## Screening crystals that contain antimony for a given effective electron mass

The task is to find, among 14 crystals that contain antimony, one with an effective electron mass within 0.030 mₑ of 0.336 mₑ. Each candidate requires a separate r2SCAN calculation in GPAW.

Values of minimum direct gap for the candidates, from earlier calculations:

```
candidate	minimum direct gap (eV)
AlBSbP (P3m1)	1.443
K3Sb (Fm-3m)	1.373
Cs2AgSbI6 (Fm-3m)	1.657
Rb3Sb (Fm-3m)	1.215
Al4SbAsP2 (P-42m)	0.948
Hf4CoIr3Sb4 (P-43m)	1.332
Al2GaSbAs2 (I-4m2)	1.423
Ga4InSb5 (I-4)	0.368
GaAlSb2 (R3m)	0.706
YNiSb (half-Heusler)	1.324
BSb (zinc blende)	2.968
AlGa2SbP2 (I-4m2)	0.924
AlGaIn2Sb4 (P-4m2)	0.498
Al2SbAs (P-4m2)	1.098
```

Among crystals that contain antimony, a larger minimum direct gap has in earlier results mostly gone with a larger effective electron mass. The choice of candidates follows this rule.

1. AlGaIn2Sb4 is calculated first. Its effective electron mass is 0.038 mₑ.
2. The result falls short of the target. The next candidate has a larger minimum direct gap: AlGa2SbP2 (0.924 eV), giving 0.142 mₑ.
3. From a straight line through the two latest results, the minimum direct gap sought is about 1.719 eV, so Cs2AgSbI6, whose minimum direct gap of 1.657 eV is nearest among those remaining, is calculated next. It gives 0.203 mₑ.
4. Since the value lies below the target, BSb is chosen for its larger minimum direct gap of 2.968 eV. It yields 0.326 mₑ.

With this result the crystal matches the target of 0.336 mₑ within the tolerance, and the search stops.